Finding the pressure that gives SnSbCl (P3m1) the mean nearest-neighbour distance I want

To find the pressure at which SnSbCl (P3m1) has a mean nearest-neighbour distance of 2.845 Å (within 0.004 Å), I ran a series of PBE+D3(BJ) calculations with Quantum ESPRESSO. The choice is restricted to 0, 2, 4 and 6 GPa, since those are the only settings at which runs can be made.

Starting at 2 GPa, the calculation yields 2.897 Å. Because pressure usually brings the atoms closer together, a result that is too high points toward 6 GPa. Running that setting gives 2.845 Å. The result is within the tolerance, which ends the search after two runs.